Our goal: tune the biaxial strain in the (001) plane until the in-plane stress of NbO2 (I4_1/a) comes to −5.108 GPa, to within 0.500 GPa. Each run is a PBEsol calculation done in VASP. The list of possible settings is short: -1.5, -0.75, +0.75 and +1.5 %. Nothing outside that list can be run.

We begin at +0.75 %, which gives 2.535 GPa.

The result is too high. It helps to recall that more stretching needs more tensile stress. Following that, we try −1.5 %, which gives −5.261 GPa.

That is within the tolerance of the target, so the search ends here.